Biaxial strain in the (10-10) plane required for a target volume per atom in Ge3N4 (P31c)

Calculations with PET-OMAD-S in UPET are used to find the biaxial strain in the (10-10) plane at which Ge3N4 (P31c) has a volume per atom of 12.78 Å³, within 0.03 Å³. Runs are restricted to -2, -1, 0, +1 and +2 %.

At −1 %, a value of 12.29 Å³ is obtained in the first run. Because stretching a crystal usually gives it more volume, and the value so far is too low, the search was moved to +1 %. A value of 12.60 Å³ was found. By linear estimate, the target should be reached at about +2.2 %. The next run is therefore made at +2 %, which gives 12.76 Å³. This is within the tolerance, and the search ends after three runs.